# Searching crystals of four elements for a target density

This section searches 14 crystals of four elements for one whose density is 3.2 g/cm³, within 0.2 g/cm³. Each candidate is calculated in turn with r2SCAN+D3(BJ) in VASP.

For every candidate, the mean atomic mass is known in advance. The values are as follows.

```
candidate     structure  mean atomic mass (u)
Al2B2PN3           Fmm2                 18.57
YTaSe3S3             Pm                 75.37
Al3InSb2As2        Amm2                 73.64
Ti2TaSnSe8         P2/m                 85.60
TiReTe2S2          P3m1                 92.23
VW3Te4S4             Pm                103.43
AlBPN        I2_12_12_1                 20.69
Bi2Sb2Te5Se        C2/m                137.85
W4As4IBr3            Pm                116.81
AlGa4SbAs4        I-4m2                 72.73
TaPt2Se4S2         P3m1                105.68
B4AsPN2              P1                 22.14
W2Te2SeS           P3m1                122.32
Hf4PtSe8S2         P3m1                107.00
```

Among crystals of four elements, a higher mean atomic mass has mostly gone with a higher density in earlier results, and the search uses this as a guide.

Starting with AlGa4SbAs4, the calculation gives 5.1 g/cm³. With the value too high, a candidate with a lower mean atomic mass follows. B4AsPN2, whose mean atomic mass is 22.14 u, gives 3.6 g/cm³. This is too high, so a crystal with a lower mean atomic mass is next: Al2B2PN3, whose mean atomic mass is 18.57 u. It gives 3.2 g/cm³. This crystal is the one that was looked for, and the search ends after three runs.